**How to pick, from crystals of space group P-6m2, a crystal with a chosen density of states near the Fermi level**

Our question: among 8 crystals of space group P-6m2, which one has a density of states near the Fermi level of 0.23 states/eV per atom, to within 0.01 states/eV per atom? Each candidate is calculated separately with PBE in VASP. The structures used here were relaxed beforehand with r2SCAN, another method.

The table below gives the mean atomic mass of each candidate, which we know beforehand.

```
candidate  mean atomic mass (u)
In2CdSnO6                  55.7
Ta4VN5                     84.5
Ta4NbN5                    88.7
In2CdGeO6                  51.1
ZrTa4N5                    88.5
Ru9Mo                     100.6
HfIn2CdO6                  61.7
Ta4WN5                     97.8
```

Earlier results for crystals of space group P-6m2 show that those with a higher mean atomic mass mostly have a higher density of states near the Fermi level. We can use this to guide our choice.

To begin, we take Ru9Mo, which gives 0.87 states/eV per atom.

Too high. The next candidate should have a lower mean atomic mass, so we take In2CdSnO6, at 55.7 u, and get 0.09 states/eV per atom.

A linear estimate from the last two results suggests a mean atomic mass of about 63.8 u. Among the crystals still left, HfIn2CdO6 is nearest, at 61.7 u. Its result is 0.11 states/eV per atom.

From a linear estimate through the last two points, the target lay near a mean atomic mass of 97.7 u. The nearest candidate left was Ta4WN5, with 97.8 u. Its result was 0.24 states/eV per atom.

We are now close enough to the target of 0.23 states/eV per atom, and this crystal is the one we wanted.